### The maximum gap near the Fermi level of zinc-doped crystals: locating a match

Among 13 zinc-doped crystals, which one has a maximum gap near the Fermi level of 4.08 eV (within 0.10 eV)? We compute candidates singly with PBEsol in VASP 6.6.1. Earlier calculations supply the distance to the site's neighbours for all candidates. We list them in the table below.

| candidate | crystal structure | defect | mean distance to neighbours (Å) |
|---|---|---|---|
| AlN | wurtzite | Zn-doped, cell of 48 atoms | 2.005 |
| VCu3Se4 | P-43m | Zn-doped, cell of 32 atoms | 2.426 |
| NaF | rock salt | Zn-doped, cell of 32 atoms | 2.355 |
| AlIn5P6 | P-4m2 | Zn-doped, cell of 48 atoms | 2.389 |
| AlGaInN3 | P3m1 | Zn-doped, cell of 24 atoms | 2.036 |
| NiCO3 | R-3c | Zn-doped, cell of 40 atoms | 2.089 |
| MgCd5TeSe5 | Cm | Zn-doped, cell of 36 atoms | 2.478 |
| CsAlO2 | Fd-3m | Zn-doped, cell of 32 atoms | 1.894 |
| Ba2TaAlO6 | P4/mmm | Zn-doped, cell of 40 atoms | 2.163 |
| GaIn3O6 | R3 | Zn-doped, cell of 40 atoms | 2.140 |
| LiNbO3 | R3c | Zn-doped, cell of 40 atoms | 2.025 |
| AlGa2P3 | P3m1 | Zn-doped, cell of 24 atoms | 2.339 |
| Ga3InP4 | P-43m | Zn-doped, cell of 32 atoms | 2.355 |

To choose candidates, we use a trend from earlier results: among zinc-doped crystals, a larger distance to the site's neighbours mostly comes with a smaller maximum gap near the Fermi level.

The search begins with Zn-doped GaIn3O6 and obtains 1.30 eV. The result falls short of the target. Next comes Zn-doped CsAlO2, whose distance to the site's neighbours is smaller at 1.894 Å, and it yields 4.08 eV. The result satisfies the target 4.08 eV, so the search ends here. It takes two runs.